## Search among crystals of three elements for a given maximum zone-centre phonon frequency without LO shift

This experiment searches 14 crystals of three elements for a maximum zone-centre phonon frequency without LO shift of 218 cm⁻¹, with a tolerance of 30 cm⁻¹. The maximum zone-centre phonon frequency without LO shift of each candidate is obtained separately with PBEsol in VASP. The bulk modulus of each candidate is known from earlier calculations and is listed below.

\begin{tabular}{lr}
\hline
candidate & bulk modulus (GPa) \\
\hline
Rb2SiF6 (Fm-3m) & 20.8 \\
SiGeO4 (I4\_1md) & 258.9 \\
Sc3AlCu2 (P4/mmm) & 91.0 \\
InCu2Sn (P-6m2) & 91.3 \\
AlCoCu (P3m1) & 148.5 \\
NbAlO4 (P2\_12\_12) & 212.2 \\
Cd5Se4S (R3m) & 54.1 \\
Al2SbAs (P4/mmm) & 76.2 \\
LuPd2Pb (Heusler) & 115.6 \\
Ti2N2O (Cc) & 231.7 \\
YScN2 (P4/nmm) & 183.2 \\
Sc4GaN5 (I4/m) & 211.4 \\
CuPN2 (I-42d) & 225.4 \\
InCu2Au (P3m1) & 118.5 \\
\hline
\end{tabular}

Among crystals of three elements, earlier calculations indicate that a higher bulk modulus usually goes with a higher maximum zone-centre phonon frequency without LO shift, and the search is guided accordingly.

First to be calculated is LuPd2Pb, with 123 cm⁻¹. Too low. Moving to a higher bulk modulus, the search takes AlCoCu, whose bulk modulus is 148.5 GPa, and obtains 337 cm⁻¹. A straight line through the last two results puts the target at a bulk modulus of about 130.2 GPa. Of the remaining candidates, InCu2Au (118.5 GPa) comes nearest, and it gives 224 cm⁻¹. This is the crystal that was sought, and the search ends.